# How the density of Zn3CdSO3 (Pm) responds to biaxial strain in the (001) plane

At which biaxial strain in the (001) plane does Zn3CdSO3 (Pm) have a density of 5.204 g/cm³, to within 0.006 g/cm³? We address this with PET-OMat-S calculations in UPET. Calculations could be carried out at -0.75, 0, +0.75 and +1.5 % and at no other settings.

We begin at +0.75 %. The result is 5.129 g/cm³. The value obtained so far is too low. Since stretching a crystal usually lowers its density, the search moves to 0 %. This run gives 5.160 g/cm³. A linear estimate from the last two points puts the target near -1.06 %. We run at -0.75 %, the closest setting available. The result is 5.206 g/cm³. The result is within the tolerance. No further runs are needed.